### Locating a desired maximum zone-centre phonon frequency without LO shift among crystals with the antifluorite structure

We screened 12 crystals with the antifluorite structure for a maximum zone-centre phonon frequency without LO shift of 232.24 cm⁻¹, within 8.00 cm⁻¹, by calculating one candidate at a time with MACE-MPA-0 in MACE 0.3.16. For each candidate, the volume per atom had been obtained in earlier calculations. These values are shown below.

| candidate | volume per atom (Å³) |
|---|---|
| Hg2Sn | 29.6 |
| Al2Rh | 16.8 |
| Be2Sn | 15.7 |
| Mg2Bi | 30.4 |
| Al2Co | 14.8 |
| Pd2Si | 15.7 |
| Ir2N | 12.0 |
| Be2Ge | 12.7 |
| Al2Ir | 17.0 |
| Mg2Si | 21.3 |
| Mg2Sn | 25.9 |
| Mg2Ge | 21.7 |

For crystals with the antifluorite structure, earlier results indicated that the maximum zone-centre phonon frequency without LO shift was mostly lower when the volume per atom was larger. The choice of candidates followed this trend.

The calculation for Be2Ge, the first candidate, yielded 404.73 cm⁻¹. The value lay above the target, and the search moved to a larger volume per atom. The candidate Mg2Sn, with a volume per atom of 25.9 Å³, gave 199.16 cm⁻¹. Drawing a straight line through the last two results gave an estimated volume per atom of about 23.8 Å³. The closest remaining candidate was Mg2Ge, with 21.7 Å³, which gave 230.93 cm⁻¹. The candidate Mg2Ge met the target of 232.24 cm⁻¹ with 230.93 cm⁻¹, after three runs.